Problem: find one of 14 crystals that contain calcium with an effective electron mass of 0.414 mₑ, allowing 0.020 mₑ. Calculations use r2SCAN in the unnamed code, one candidate at a time.

The band gap of each candidate is known from earlier calculations and is listed below.

```
candidate      structure  band gap (eV)
CaMgSi2P4            I-4           1.63
Ca2TiPbO6         P4/mmm           0.77
CaLa2Se4           I-42d           2.22
BaCaSn2O6          I-42m           2.39
BaCa3Sb2O           I4mm           1.13
Ca2MgS3               Cc           4.04
CaF2            fluorite           8.03
CaSiF6             Fm-3m           8.33
BaSrCa2Ti4O12     I4/mmm           2.26
CaZnO2             P-6m2           1.30
CaMg5Se6              Cm           3.30
CsCaBr3         P6_3/mmc           4.81
Ba2CaZr3O9         P-3m1           3.77
Sr3CaO4            Pm-3m           3.82
```

In earlier results for crystals that contain calcium, crystals with a larger band gap mostly have a larger effective electron mass. This rule, which applies to crystals that contain calcium, directs the search.

The first run concerns Sr3CaO4 and gives 0.536 mₑ. The value exceeds the target, so the choice moves to a smaller band gap. CaLa2Se4 (2.22 eV) gives 0.643 mₑ. The result for CaLa2Se4 moved away from the target, against the rule of thumb. The band gap is therefore not the only factor. The search continues. Because the last result is too high, the next choice is Ca2TiPbO6, a crystal with a smaller band gap (0.77 eV). It gives 0.236 mₑ. Linear estimate from the last two points: a band gap of about 1.40 eV. The closest remaining candidate is CaZnO2, at 1.30 eV, which gives 0.240 mₑ. This is too low, so a crystal with a larger band gap is tried next: CaMgSi2P4, whose band gap is 1.63 eV. It gives 0.404 mₑ. The search therefore ends with this crystal.